The aim is to find, among 14 crystals that contain arsenic, one with a band gap of 1.76 eV to within 0.09 eV. Each candidate was calculated in turn with HSE06 in VASP 6.6.1. The crystal structures had been relaxed beforehand with r2SCAN. The mean atomic mass is already known for each candidate:

```
candidate          mean atomic mass (u)
Al2AsP (Cm)                        40.0
Al2In6AsP7 (P3m1)                  64.7
Cd2GeSnAs4 (Aem2)                  89.5
GaInAs2 (P4/mmm)                   83.6
Cu3AsSe4 (P-43m)                   72.7
MgInAsSe (R3m)                     73.3
Al6As5P (P3m1)                     47.3
Al3InAs2P2 (P1)                    50.9
NiAsO4 (I4_1md)                    32.9
BeSnAs2 (I-42d)                    69.4
AlIn3SbAs3 (Amm2)                  89.7
ZnGeAs2 (R3m)                      72.0
Li2SbAsO6 (R3)                     30.7
AlInSbAs (R3m)                     84.6
```

For crystals that contain arsenic, earlier results show that a higher mean atomic mass mostly goes with a smaller band gap. The choice of candidate follows this.

Starting with AlIn3SbAs3, we obtain 0.61 eV. The value is too low, so the next candidate, MgInAsSe, has a lower mean atomic mass (73.3 u). It yields 1.32 eV. The last two results, taken on a straight line, point to a mean atomic mass near 63.1 u. Next is Al2In6AsP7, closest at 64.7 u. It gives 1.80 eV. This meets the target of 1.76 eV, so it is the crystal in question.